The question is which share of N replaced by C brings the lattice parameter a of Nb4N3 (I4/mmm) to 6.2233 Å within 0.0040 Å. It is answered by runs with LDA in VASP. The available settings are limited to 0, 16.7, 50, 83.3 and 100 %.

A first calculation at 83.3 % yields 6.2118 Å. The value is below the target. With one point the direction is unknown. A second run at 50 % gives 6.1796 Å. The linear estimate from the last two runs is about 95 %. The next run uses the nearest available setting, 100 %, and gives 6.2232 Å. This is within the tolerance of the target. The search ends with three runs in total.